Tuning the volume per atom of GaIn2Te3 (C2/m) by share of In replaced by Al

We search for the share of In replaced by Al that brings the volume per atom of GaIn2Te3 (C2/m) to 25.23 Å³ ± 0.10 Å³, using PBEsol in GPAW 26.7.0. The accessible settings are limited to 0, 25, 50, 75 and 100 %.

We start at 100 % and obtain 24.47 Å³. Since the first run, at the extreme setting, came out too low, the search can only move in one direction. 75 % comes next and gives 25.26 Å³. The tolerance is met, and the search concludes. Interpolation between the runs puts the exact value of 25.23 Å³ at about 75.9 %.